Picking one of the crystals that contain nitrogen by its minimum direct gap

Here the question is which crystal among 11 crystals that contain nitrogen reaches a minimum direct gap of 4.36 eV, within 0.10 eV. We calculate the minimum direct gap candidate by candidate with DD-r2SCANH in VASP. Before these calculations, all structures were relaxed with a different method, r2SCAN. The following table shows the known mean atomic mass of all candidates.

| candidate | structure | mean atomic mass (u) |
|---|---|---|
| YSc2InN4 | Cmmm | 43.7 |
| ZrSi3Ge2N8 | Cc | 30.9 |
| Al2GaN3 | P4/nmm | 27.6 |
| AlN | wurtzite | 20.5 |
| Si3Ge2SnN8 | Cc | 32.9 |
| SiCN2 | Pmn2_1 | 17.0 |
| Mg2HgC3N6 | C2/m | 30.8 |
| Sc2In2BN5 | R3m | 40.0 |
| Cd2HgC3N6 | C2/m | 45.5 |
| HfSi3Ge2N8 | Cc | 37.1 |
| ScAl2InN4 | P2/m | 33.7 |

Since earlier results for crystals that contain nitrogen show that those with a higher mean atomic mass mostly have a smaller minimum direct gap, we let the mean atomic mass guide our choice.

Our first choice is AlN. Its minimum direct gap is 6.55 eV. The result lies above the target. Following the rule of thumb, we pick a crystal whose mean atomic mass is higher, namely ScAl2InN4 (33.7 u), and obtain 3.30 eV. A straight line through the last two results puts the target at a mean atomic mass of about 29.4 u. Nearest remaining: Mg2HgC3N6 (30.8 u), which gives 3.70 eV. A straight line through the last two results puts the target at a mean atomic mass of about 26.0 u. Of the candidates left, Al2GaN3 is closest, at 27.6 u. It gives 4.36 eV. That makes this crystal the one sought, and no further candidates need to be checked.